The lattice parameter a is to be calculated, candidate by candidate, for 15 crystals of space group I4mm that contain oxygen until one matches 5.38 Å within 0.07 Å. All runs use SevenNet-l3i5+D3(BJ) in SevenNet.

The following table gives the known mean atomic mass of every candidate.

| candidate | mean atomic mass (u) |
|---|---|
| Mg3PbO4 | 43.0 |
| Sr2Ca2BiSbO | 86.0 |
| CaLaScO4 | 41.1 |
| Sr3HfTiO7 | 50.1 |
| LaScZnO4 | 44.7 |
| MgSnO2 | 43.8 |
| TaVO5 | 44.6 |
| ZnSn3O4 | 60.7 |
| LaY3I4O4 | 81.4 |
| BiSb3Br4O4 | 79.8 |
| LaMgScO4 | 38.9 |
| TaSbO5 | 54.7 |
| MgSn2PbO4 | 66.6 |
| La3YI4O4 | 89.8 |
| ZnSnO2 | 54.0 |

The choice of the next candidate follows a trend seen in earlier results for crystals of space group I4mm that contain oxygen: a higher mean atomic mass mostly accompanies a larger lattice parameter a.

First, LaScZnO4 is calculated, yielding 3.83 Å. This is too low, so a crystal with a higher mean atomic mass follows: BiSb3Br4O4, with 79.8 u. It gives 5.40 Å. This crystal meets the target of 5.38 Å within the tolerance, so the search stops here.